Using VASP with PBEsol, runs for In4SbAsP2 (Pm) at different values of share of In replaced by Al are made until the density comes within 0.100 g/cm³ of 4.889 g/cm³. Only 0, 25, 62.5, 87.5 and 100 % are available as settings for the runs.

First run at 62.5 %: 4.152 g/cm³. The value lies below the target. Since one run cannot tell which direction helps, a second is made at 25 %, with 4.864 g/cm³. Close enough to 4.889 g/cm³. Done after two runs.